Matching a desired ionisation energy within films with (110) faces

From a pool of 14 films with (110) faces, one candidate at a time is calculated with WC in Quantum ESPRESSO, with the goal of finding an ionisation energy of 5.62 eV to within 0.08 eV. The calculations employ structures relaxed in advance with PBE.

The band gap of each candidate, known from earlier calculations, is listed below.

\begin{tabular}{lrrr}
\hline
candidate & crystal structure & film & band gap (eV) \\
\hline
NaLiSi4N6(110) & – & 9 Å, Na at the surface & 3.11 \\
LiGaS2(110) & I-42d & 10.0 Å & 2.64 \\
SiGe(110) & zinc blende & 11.9 Å, H-capped & 0.94 \\
LiSi2N3(110) & – & 9 Å, Li at the surface & 3.60 \\
LiCuSi4N6(110) & – & 9 Å, Cu at the surface & 2.57 \\
Y2Si2SeO6(110) & – & 11 Å, Se at the surface & 3.84 \\
Y2Si2SO6(110) & – & 11 Å, S at the surface & 4.12 \\
InN(110) & zinc blende & 10.7 Å & 0.39 \\
TiO2(110) & I4\_1/amd & 4.0 Å & 1.85 \\
GaN(110) & zinc blende & 11.3 Å & 1.36 \\
LiAgSi4N6(110) & – & 9 Å, Ag at the surface & 1.88 \\
InP(110) & zinc blende & 12.6 Å & 0.92 \\
BP(110) & zinc blende & 9.6 Å & 0.43 \\
Y2Si2O7(110) & – & 11 Å, O at the surface & 4.22 \\
\hline
\end{tabular}

In the case of films with (110) faces, earlier work shows that a larger band gap is largely associated with a higher ionisation energy, and the search is steered accordingly. Y2Si2SO6(110) is calculated first and gives 6.62 eV. With the value too high, a smaller band gap is sought, and LiCuSi4N6(110) (2.57 eV) is selected. It returns 5.33 eV. A linear estimate from the last two results suggests that the target corresponds to a band gap near 2.92 eV. The nearest remaining candidate is NaLiSi4N6(110), with 3.11 eV, which yields 4.28 eV. With NaLiSi4N6(110), the result diverges from the target despite the rule of thumb, suggesting that factors other than the band gap also play a role. The search goes on. With the value too low, a larger band gap is sought, and Y2Si2SeO6(110) (3.84 eV) is selected. It returns 6.46 eV. From a linear estimate through the last two points, the target should lie at a band gap of approximately 3.56 eV. We therefore calculate LiSi2N3(110) (3.60 eV), the nearest remaining candidate, obtaining 5.54 eV. The result agrees with 5.62 eV within the tolerance, so this crystal is the one sought.